Among 12 crystals that contain lithium, we seek one whose maximum zone-centre phonon frequency without LO shift is 868.63 cm⁻¹ within 30.00 cm⁻¹, calculating candidates one by one with PBE in VASP. The mean nearest-neighbour distance of every candidate is already known from previous calculations. The values are as follows.

| candidate | structure | mean nearest-neighbour distance (Å) |
|---|---|---|
| LiCuS | P6_3/mmc | 2.440 |
| CsLiPb2Cl6 | P4/mmm | 3.057 |
| Li2ScAlO4 | P-3m1 | 1.839 |
| Li6MoO6 | R-3 | 1.924 |
| LiPbI3 | cubic perovskite | 3.435 |
| LiMgAs | half-Heusler | 2.686 |
| LiNO3 | R3m | 1.402 |
| Sr2Li2Mg2O5 | P-3m1 | 2.227 |
| NaLiCl2 | R-3m | 2.675 |
| Li6CdCl8 | Fm-3m | 2.616 |
| LiSc2Pt | Heusler | 2.862 |
| LiMgSb | half-Heusler | 2.763 |

In earlier results for crystals that contain lithium, the mean nearest-neighbour distances and maximum zone-centre phonon frequencies without LO shift have mostly moved in opposite directions, a larger mean nearest-neighbour distance usually meaning a lower maximum zone-centre phonon frequency without LO shift. The selection follows this pattern.

1. Starting with NaLiCl2, one obtains a maximum zone-centre phonon frequency without LO shift of 304.30 cm⁻¹.
2. Being too low, the result points towards a smaller mean nearest-neighbour distance. The choice falls on Li2ScAlO4 (1.839 Å), which gives 925.83 cm⁻¹.
3. Joining the last two results by a straight line suggests a mean nearest-neighbour distance near 1.916 Å. Among those left, Li6MoO6 (1.924 Å) is the nearest and gives 741.50 cm⁻¹.

After three runs, the search ends without a match. The rule that guided it, together with the values obtained, points to a mean nearest-neighbour distance between 1.839 Å and 1.924 Å for a target of 868.63 cm⁻¹, but no candidate left untried lies in that range. Of the crystals computed, Li2ScAlO4 came closest, with 925.83 cm⁻¹.